This section seeks the pressure that brings the mean nearest-neighbour distance of OsAsP (Pmn2_1) to 2.331 Å within 0.002 Å, using a series of PBE calculations in VASP 6.6.1. The set of settings at which calculations were possible is limited to 0, 2, 4, 6 and 8 GPa.

The search begins at 6 GPa, where the value obtained is 2.338 Å. The search has so far produced a value that is too high. As pressure usually brings the atoms closer together, the next run is made at 8 GPa, which returns 2.331 Å. Since this agrees with the target of 2.331 Å to within the tolerance, the search concludes after two runs.